We calculate the effective electron mass of 11 crystals that contain niobium one by one with LAK in VASP until one reaches 1.762 mₑ within 0.080 mₑ. The crystal structures come from an earlier relaxation with r2SCAN. Earlier calculations provide the minimum direct gap of each candidate, listed below.

```
candidate           minimum direct gap (eV)
NbTlS3 (Pnma)                          0.84
Nb8Ag2O21 (C2/m)                       2.13
Y2TaNbO8 (P2)                          4.37
La2TaNbO8 (P2)                         4.26
Sc2TaNbO8 (P2)                         4.30
LaNbSn2O6 (R-3)                        2.84
Nb2VSbO10 (Pm)                         1.54
YScTaNbO8 (P2)                         4.50
MgTaNbO6 (P-42_1m)                     2.98
HfNbO4 (C2/m)                          0.65
LaLuTaNbO8 (P2)                        4.30
```

Earlier results for crystals that contain niobium show that those with a larger minimum direct gap mostly have a larger effective electron mass, and this guides the choice.

Our first calculation, for LaLuTaNbO8, yields an effective electron mass of 2.876 mₑ. The result is too high, so we move to a crystal with a smaller minimum direct gap: Nb8Ag2O21, with 2.13 eV. It gives 1.737 mₑ. This crystal meets the criterion, and the search closes.